### Locating the pressure at which Hf3N2O3 (Cmcm) attains a prescribed lattice parameter a

Calculations with PBE in VASP 6.6.1 are used to determine the pressure at which Hf3N2O3 (Cmcm) attains a lattice parameter a of 4.0212 Å, to within 0.0020 Å. At our disposal are runs at the settings 0, 2, 4, 6 and 8 GPa and at no others, and it is within this set that the answer has to be found.

We begin at 8 GPa, where the calculation gives 4.0033 Å. It is known that pressure usually shortens the lattice parameters. With the current value too low, this fixes the side on which the search must continue, and the run with 6 GPa returned 4.0126 Å. The last two runs, joined by a straight line, suggest that the target is reached at about 4.2 GPa. We therefore take 4 GPa, the nearest setting, and obtain 4.0224 Å. This lies within the tolerance, and the search ends here.